The question here concerns BaIBr (half-Heusler): what pressure brings its minimum optical phonon frequency to 125.6 cm⁻¹, give or take 2.0 cm⁻¹? Calculations with PBEsol, carried out in CP2K 2026.2, provide the answer. Runs can be made at 0, 2, 4 and 8 GPa, but not at values in between or beyond these.

A first calculation at 0 GPa returns 80.5 cm⁻¹.

An extreme setting was used for the first run, and the value it produced is too low. This leaves settings on one side only, and the natural next step is 4 GPa. That run gives 106.6 cm⁻¹.

From the last two points, a straight line hits the target at about 6.9 GPa. Running at 8 GPa, as close as the settings allow, yields 124.3 cm⁻¹.

With this result inside the tolerance, the search stops, having taken three runs in total.

For reference, every run discussed so far is collected in the following table, in the order in which it was carried out.

```
pressure (GPa)  min. optical phonon at Γ (cm⁻¹)
0                                          80.5
4                                         106.6
8                                         124.3
```